Tuning the in-plane stress of GaAlAs2 (P-4m2) by varying the biaxial strain in the (110) plane

The task is to find the biaxial strain in the (110) plane at which GaAlAs2 (P-4m2) has an in-plane stress of 2.191 GPa, within 0.200 GPa. For this, calculations are made with GFN1-xTB in tblite 0.8.0. For this question, the settings at which runs can be carried out are -3, -1.5, +1.5 and +3 %, and no others.

A value of -1.314 GPa is found in the first run, which is made at -1.5 %.

The result obtained so far is too low. This can be corrected by using the fact that more stretching needs more tensile stress. On that basis +3 % is chosen, giving 2.097 GPa. This is within the tolerance, so the search is complete.